# AlAs (zinc blende): finding the strain along [001] under uniaxial stress that gives the wanted band gap

Runs with PBE in GPAW 26.7.0 are used to pin down the strain along [001] under uniaxial stress at which the band gap of AlAs (zinc blende) equals 1.390 eV, to within 0.008 eV. Only 0, +1.5, +3 and +4.5 % are on offer as run settings.

A first calculation at 0 % comes out at 1.500 eV. Value too high on the first run, at the limit of the range. With only one side left to try, +1.5 % is the obvious next step. It returns 1.446 eV. By a linear estimate the target sits at about +3.1 %, so the next run is at the nearest available setting, +3 %. Result: 1.393 eV. This meets the target of 1.390 eV to within the tolerance, and the search ends.